**The strain along [010] under uniaxial stress needed for a set density of TiTa2NbC4 (P2/m)**

Goal: the strain along [010] under uniaxial stress at which TiTa2NbC4 (P2/m) has a density of 10.345 g/cm³, within 0.009 g/cm³. Calculations with PBE in VASP 6.6.1. Settings other than -1.6, -0.8, 0, +0.8 and +1.6 % cannot be run.

First run at -1.6 %: 10.485 g/cm³. Stretching a crystal usually lowers its density. With the value too high, this points to -0.8 %, which gives 10.438 g/cm³.

A straight line through the last two runs reaches the target near +0.78 %. The nearest available setting is +0.8 %, which gives 10.344 g/cm³. This lies within tolerance. No further runs are needed.